**Volume per atom of TiB2 (P6/mmm) as a function of uniaxial strain along x**

At which uniaxial strain along x does the volume per atom of TiB2 (P6/mmm) reach 8.69 Å³, to within 0.02 Å³? Calculations with PBE in the unnamed plane-wave code answer this. Calculations are limited to -3, -2.5, -2, -1.5, -1, -0.5, 0, +0.5, +1, +1.5, +2, +2.5 and +3 %.

The first run, at +1 %, gives 8.64 Å³. The value so far is too low. Since stretching a crystal usually gives it more volume, the next setting is +2 %, on the side this points to. It gives 8.73 Å³.

On a linear estimate the target lies at about +1.56 %. The nearest setting that can be used is +1.5 %. It gives 8.69 Å³. This lies close enough to the target of 8.69 Å³, and the search stops after three runs.